# Finding a target maximum zone-centre phonon frequency without LO shift among crystals that contain sodium

Which of 9 crystals that contain sodium has a maximum zone-centre phonon frequency without LO shift of 347 cm⁻¹, within 10 cm⁻¹? We calculate the maximum zone-centre phonon frequency without LO shift with PET-MAD-S 1.6 in UPET 0.3.1, one candidate at a time. From earlier calculations, the mean nearest-neighbour distance of each candidate is known:

| candidate | mean nearest-neighbour distance (Å) |
|---|---|
| NaAg3I4 (P-43m) | 2.878 |
| NaBeAs (half-Heusler) | 2.520 |
| Na2LiAs3S6 (P2/m) | 2.519 |
| K2Na2PBr (P4mm) | 2.992 |
| Na6TeC (P-6m2) | 2.697 |
| NaIn2 (P6_3/mmc) | 3.026 |
| Na2ScInF6 (Fm-3m) | 2.288 |
| Na2SnPbI6 (P4/mmm) | 3.369 |
| BaNa4S2Cl2 (P4/mmm) | 2.784 |

Earlier results for crystals that contain sodium show that a larger mean nearest-neighbour distance mostly goes with a lower maximum zone-centre phonon frequency without LO shift. This guides the choice.

The search begins with BaNa4S2Cl2, which gives 320 cm⁻¹. Since the result is too low, we choose a crystal with a smaller mean nearest-neighbour distance. This is Na6TeC, at 2.697 Å. Its result is 342 cm⁻¹. This is the crystal we wanted. It took two runs.